The aim is to find the strain along a shortest lattice vector under uniaxial stress for which MgSnS2 (single layer) has a band gap of 1.918 eV, with a tolerance of 0.008 eV. Each run is a calculation with r2SCAN in VASP 6.6.1. Results can be looked up for the settings 0, +1, +2 and +4 %, but not for any intermediate setting.

Starting at +1 %, we obtain 1.900 eV. Too low. Since one point says nothing about the direction, we make a second run at +4 %, which gives 1.723 eV. The last step went the wrong way, so the next run is at 0 %, on the other side. It gives 1.919 eV. The result lies within the tolerance, and no further runs are needed.